**Searching among crystals that contain molybdenum for a chosen formation energy**

Which of 12 crystals that contain molybdenum has a formation energy of -1.40 eV/atom, within 0.05 eV/atom? Calculations with PET-MAD-S 1.6 in UPET, one candidate at a time, can find out. Each candidate's mean nearest-neighbour distance has been calculated before, and the values are listed below.

```
candidate     structure  mean nearest-neighbour distance (Å)
Mo2SbP            P-6m2                               2.5291
PdMoS4             Imma                               2.4088
TiMoN2            P-6m2                               2.1323
TaW2Mo2C5         P-6m2                               2.1967
WMo2N3            P-3m1                               2.1681
Ti3Mo5             C2/m                               2.6850
HfNbMo2            P2/m                               2.7860
HfMo3N4           P-6m2                               2.1668
IrMo3             Pm-3n                               2.5552
WMo           CsCl type                               2.7441
Ti2NbMoN4          P2/m                               2.1229
TaWMo2Si4Ge4       Imm2                               2.6452
```

Previous results offer a hint for crystals that contain molybdenum: where the mean nearest-neighbour distance is larger, the formation energy is mostly higher too.

A calculation for TaW2Mo2C5 opens the search and yields -0.25 eV/atom. Above the target, then. Next in line is Ti2NbMoN4, chosen for its smaller mean nearest-neighbour distance of 2.1229 Å, and it gives -1.37 eV/atom. This crystal fits, and the search ends here.